This record asks which of 11 films that contain cadmium has a work function of 4.5 eV, to within 0.1 eV. The work function is calculated for one candidate at a time with PBEsol in Quantum ESPRESSO 7.5. The candidates and their mean nearest-neighbour distances, as obtained in earlier calculations, are as follows:

```
candidate        crystal structure                     film  mean nearest-neighbour distance (Å)
ZnCdPt2(110)                     –   8 Å, Cd at the surface                                2.641
CdAg3(0001)               P6_3/mmc                    4.8 Å                                2.882
ZnCdO2(110)                 P4/mmm                    4.5 Å                                2.139
Mg2CdAu(110)               Heusler                    4.7 Å                                2.819
ScCd(110)                CsCl type                   12.3 Å                                3.001
Cd2Au3(001)                   C2/m                    9.5 Å                                2.754
LiCd(10-10)                   R-3m                    3.5 Å                                2.836
CdCu2SnO4(010)                C2/m                    8.1 Å                                1.901
Cd5Se4S(100)                  Immm                    5.9 Å                                2.725
Zn2CdAgPt4(110)                  –   8 Å, Ag at the surface                                2.619
CdPb(0001)                       –  12 Å, Cd at the surface                                3.342
```

Among films that contain cadmium, a larger mean nearest-neighbour distance has mostly gone with a smaller work function in earlier results. The search used this as a guide.

The first candidate is Cd5Se4S(100), with a work function of 5.0 eV.

To bring the value down, a candidate with a larger mean nearest-neighbour distance is needed. CdAg3(0001), whose mean nearest-neighbour distance is 2.882 Å, gives 4.6 eV.

As this is close enough to the target of 4.5 eV, no further crystals were examined.